# CaMgPt6O8 (Pm-3) and its volume per atom: a scan of biaxial strain in the (110) plane

To find the biaxial strain in the (110) plane giving CaMgPt6O8 (Pm-3) a volume per atom of 12.46 Å³ (tolerance 0.01 Å³), a series of MACE-MPA-0 calculations was carried out in MACE. The settings open to calculation are limited to 0, +1, +2 and +3 %.

A first run at 0 % yields 12.26 Å³. At this stage the result is too low. It is known that stretching a crystal usually gives it more volume, so the search moved to +1 %, which gave 12.35 Å³.

On a linear estimate from the two latest runs, the target lies near +2.2 %. The nearest setting is +2 %, giving 12.46 Å³. This meets the target within the tolerance, so the search is complete after three runs.